For MgBi (WC type), we search for the biaxial strain in the (0001) plane that brings the strain normal to the plane to 2.054 % within 0.300 %. Each run is an LDA calculation in SIESTA 5.4.2. The choice is limited to -2, -1, +1 and +2 %. Runs at other settings are not possible.

The first run, at +2 %, gives −3.384 %. The result so far is too low, and a crystal that is stretched in a plane usually gets thinner across it. On that basis the search continues with +1 %, which returns −1.288 %. A straight line through the last two runs reaches the target at about −0.6 %. The nearest available setting is −1 %, which gives 1.027 %. From the last two runs, a linear estimate gives about −1.9 %. At −2 %, the nearest available setting, the result is 2.097 %. With this result inside the tolerance, the search is complete. It took four runs in total.